This search looks for the biaxial strain in the (0001) plane that gives ZnBeS2 (R3m) a density of 3.306 g/cm³, within 0.007 g/cm³. All runs use AM05 in SIESTA. The choice is limited to 0, +1, +2 and +3 %. Runs at other settings are not possible.

Starting point: 0 %. Result: 3.405 g/cm³.

Stretching a crystal usually lowers its density. The value so far is too high. So +2 % is tried next. It gives 3.306 g/cm³. The value is within the tolerance. The target was 3.306 g/cm³. Runs made: two runs.